At what share of In replaced by Al does the density of GaIn3Te4 (I-42m) come to 5.67 g/cm³, within 0.06 g/cm³? Calculations with PBEsol in GPAW provide the answer. I could run the calculations only at the following settings: 0, 33.3, 66.7 and 100 %.

The first run, at 0 %, gave 6.55 g/cm³. At the extreme setting used first, the result came out too high. This left settings on one side only, and the following run, at 33.3 %, gave 6.22 g/cm³. A straight line through the last two runs reaches the target at about 89 %. The nearest available setting is 100 %, and it gave 5.30 g/cm³. From a straight line through the previous two runs, I estimated about 73 %. The nearest setting available was 66.7 %, where the value came out as 5.70 g/cm³. Since this value lies within the tolerance, no further runs were needed, and the search took four runs in total.

The complete sequence of runs is given below.

| share replaced (%) | density (g/cm³) |
|---|---|
| 0 | 6.55 |
| 33.3 | 6.22 |
| 100 | 5.30 |
| 66.7 | 5.70 |